For TaSbO5 (I4mm), I searched for the pressure that brings the volume per atom to 17.205 Å³ ± 0.100 Å³. All runs used PBE in CP2K 2026.2. Only the settings 0, 3, 6 and 12 GPa are open to me for calculations.

The first run, at 0 GPa, gave 19.086 Å³. The value so far is too high. Since pressure lowers the volume per atom, I moved to 3 GPa, which gave 18.571 Å³. A straight line through the last two runs reaches the target at about 11.0 GPa. The nearest available setting is 12 GPa, which gave 17.173 Å³. The result lies within the tolerance of the target, so no further runs are needed.